### Search over pressure for the target minimum direct gap of ZrO2 (fluorite)

The task is to determine the pressure that brings the minimum direct gap of ZrO2 (fluorite) to 5.75 eV within 0.01 eV. All runs use HSE06 in VASP. Structural relaxation was done separately, with PBEsol, prior to these calculations. Only the settings 0, 4, 8, 12 and 16 GPa can be run.

The first run, at 0 GPa, gives 5.52 eV. The first run used an end setting of the range and the result was too low. Only settings on one side remain. The next run uses 8 GPa, which gives 5.64 eV. Drawing a straight line through the last two points puts the target near 15.3 GPa. The run at 16 GPa, the closest available setting, gives 5.75 eV. The target of 5.75 eV is met within tolerance, and the search stops here.